For MoSeS (P-6m2), we look for the biaxial strain in the (0001) plane at which the band gap comes to 1.338 eV, within 0.009 eV. Each run is a calculation with HSE06 in VASP. Before these calculations, the structures had been relaxed with another method, PBE+D3(BJ). Calculations are available only at the following settings: -2.25, -1.5, -0.75 and 0 %.

We start at 0 % and obtain 1.166 eV. Since the first run already sat at one end of the range of settings and its value was too low, the remaining candidates all lie on one side of it. Of these, -0.75 % comes next, and it gives 1.294 eV.

The change was in the right direction but not large enough. So we move further, to -1.5 %, which gives 1.318 eV. From a straight line through the two most recent results, the target lies at about -2.12 %. So the next run is at -2.25 %, the nearest available setting. It gives 1.342 eV. This is within the tolerance of the target, so the search ends here.